# Finding the biaxial strain in the (0001) plane that gives Pb2SeS (R-3m) the wanted strain normal to the plane

We looked for the biaxial strain in the (0001) plane at which the strain normal to the plane of Pb2SeS (R-3m) comes to -1.51 %, give or take 0.10 %. All runs were done with PBE in CP2K 2026.2. The available runs cover -1.5, -0.75, +0.75 and +1.5 %, and nothing in between or beyond.

A first calculation at +0.75 % comes out at -0.73 %. The value so far is too high. Since a crystal that is stretched in a plane usually gets thinner across it, the next setting to try is +1.5 %, which gives -1.46 %. This lands within the tolerance around the target of -1.51 %, so no further runs are needed.